The aim is to find the share of Ni replaced by Co at which the lattice parameter c of Fe2Ni5 (Immm) reaches 17.500 Å, within 0.001 Å. This is determined by calculations with EAM in LAMMPS. Calculations are available only at the following settings: 0, 4, 10 and 20 %.

The first run, at 4 %, gives 17.492 Å. The result lies below the target. To establish which way the value moves, a further run is made at 10 %. It yields 17.496 Å. On a linear estimate from the last two runs, the target lies near 16.0 %. The closest setting available is 20 %, and the result there is 17.500 Å. This is sufficiently close to 17.500 Å, and the search concludes at this point.

A complete record of the runs described above, in the order of execution, is given below.

```
share replaced (%)   c (Å)
4                   17.492
10                  17.496
20                  17.500
```